We looked for a crystal among 9 crystals of space group P-4m2 whose bulk modulus is 49.1 GPa, within 3.0 GPa, calculating one candidate at a time using WC in SIESTA 5.4.2. The formation energy of each candidate is known from earlier calculations and listed below.

| candidate | formation energy (eV/atom) |
|---|---|
| MgZnCd2O4 | −1.5758 |
| TlCuS2 | −0.2453 |
| LiAgSnSb2 | −0.1008 |
| CuInS2 | −0.5225 |
| In2SbP | −0.0925 |
| Ga3CuP2Se2 | −0.3944 |
| ZnCdO2 | −1.2812 |
| Ga3CuP2Te2 | −0.2371 |
| AlInSbP | −0.1815 |

The choice is guided by earlier results for crystals of space group P-4m2. In these, crystals with a higher formation energy mostly have a lower bulk modulus.

A first calculation for Ga3CuP2Te2 yields a bulk modulus of 67.4 GPa.

Above the target, so the search turns to a higher formation energy. For In2SbP, with a formation energy of −0.0925 eV/atom, the result is 52.0 GPa.

That matches the target of 49.1 GPa, and the search ends with this crystal.